Target: a density of 4.41 g/cm³, within 0.10 g/cm³. Candidates: 11 crystals of space group P-43m that contain tin. Method: PBE in VASP 6.6.1, one crystal per run. The table below gives the known mean atomic mass of each candidate.

```
candidate  mean atomic mass (u)
SnS4                       49.4
Si3Sn4                     79.9
Cd4Sn                     113.7
Y4Sn3N4                    69.8
AlSn4                     100.4
Ge7Sn                      78.4
SnP4                       48.5
Hf3SnS4                    97.8
SnSe4                      86.9
SiSn7                     107.4
Sn4H                       95.2
```

We rely on a trend seen earlier for crystals of space group P-43m that contain tin: where the mean atomic mass is higher, the density is mostly higher as well. This helps decide which candidate comes next.

1. Starting with Cd4Sn, we obtain 6.27 g/cm³.
2. Since the value is too high, the next choice is Si3Sn4, whose mean atomic mass of 79.9 u is lower. It yields 4.43 g/cm³.

This crystal falls within the tolerance of the target, so the search ends with it.